**Which of the crystals of space group P-3m1 has the maximum zone-centre phonon frequency without LO shift I need**

I looked for a crystal among 13 crystals of space group P-3m1 with a maximum zone-centre phonon frequency without LO shift of 133 cm⁻¹, give or take 30 cm⁻¹. Each candidate was calculated in turn with MACE-MPA-0 in MACE 0.3.16.

I collected the volume per atom of the candidates from earlier calculations in this table:

| candidate | volume per atom (Å³) |
|---|---|
| Y2SbTe2S | 27.66 |
| MgZn2P2 | 17.90 |
| Ta2Pb4O9 | 16.37 |
| Pb4Bi2O9 | 17.10 |
| AlGa2InO6 | 11.02 |
| Bi2SbTe2S | 30.11 |
| ZnSnPb4Te6 | 32.88 |
| SrZrAl2O6 | 12.41 |
| Sc5InN6 | 11.76 |
| Cd4Hg2Se3S3 | 22.64 |
| Ti3Nb3C4 | 13.06 |
| NaLiFe4O6 | 10.67 |
| TiCdAg2O4 | 13.99 |

Earlier results for crystals of space group P-3m1 show that those with a larger volume per atom mostly have a lower maximum zone-centre phonon frequency without LO shift. I used this to guide the choice.

First candidate: TiCdAg2O4, with 550 cm⁻¹.

Too high. I moved to Y2SbTe2S, whose volume per atom is larger at 27.66 Å³, and got 259 cm⁻¹.

Above the target, so I went to a larger volume per atom. Bi2SbTe2S (30.11 Å³) gives 133 cm⁻¹.

That matches the target of 133 cm⁻¹ within the tolerance, so this crystal is the one, found after three runs.